You want to know what share of Si replaced by Sn brings the Young's modulus of SiC (zinc blende) to 177.43 GPa, give or take 10.00 GPa. I find out with MACE-MPA-0 in MACE. I can run the calculations at 0, 25, 50, 75 and 100 % and at no other settings.

I start at 50 % and get 213.84 GPa. The value is too high. With only one run I cannot tell the direction, so I try 25 % next and get 285.43 GPa. Since the last step moves away from the target, I run 100 % instead and get 129.21 GPa. A straight line through the last two results points to about 77 %. I run 75 %, the closest setting available, and it gives 172.30 GPa. That settles it: 75 % gives 172.30 GPa, within range of 177.43 GPa.